A series of PBEsol calculations with VASP 6.6.1 was used to identify the share of Ga replaced by Al at which the lattice parameter c of Ga2O3 (C2/m) comes to 5.771 Å, within 0.009 Å. Calculations are available only at the following settings: 0, 25, 50, 75 and 100 %.

We began at 50 %, which yields 5.718 Å. This lies below the target. A second run at 100 %, needed to determine the direction of change, yields 5.636 Å. From a linear estimate based on the last two runs, the target should be reached near 18 %. The run at 25 %, the nearest available setting, gives 5.774 Å. At 25 %, the result of 5.774 Å lies within the tolerance, and the search ends after three runs.